The minimum direct gap of crystals that contain sulfur: a search for a given value

Of 9 crystals that contain sulfur, the aim was to identify one with a minimum direct gap of 3.5 eV, to within 0.1 eV. The minimum direct gap was obtained with TPSS in VASP, candidate by candidate. Prior to these calculations, PBE had been used to relax the crystal structures.

Each candidate's mean atomic mass was available in advance and is shown in the table below.

| candidate | mean atomic mass (u) |
|---|---|
| ScTaPb2S6 (C2/m) | 83.3 |
| Mg3Zn5Se7S (Pm) | 61.5 |
| ZnS (zinc blende) | 48.7 |
| SnS2O6 (Pa-3) | 31.0 |
| ZrHf2TiS8 (C222) | 62.7 |
| Zn5BeTeS5 (P3m1) | 52.0 |
| ZnS (wurtzite) | 48.7 |
| SiS2 (I-42d) | 30.7 |
| Mg5TeSe3S (Imm2) | 51.8 |

Earlier results for crystals that contain sulfur showed that those with a higher mean atomic mass mostly had a smaller minimum direct gap, and this guided the choice of candidates. The first candidate was Zn5BeTeS5, whose minimum direct gap came out as 1.2 eV. As the result lay below the target, SiS2 was taken next for its lower mean atomic mass of 30.7 u, and it gave 3.5 eV. This crystal met the target within the tolerance, which concluded the search after two runs.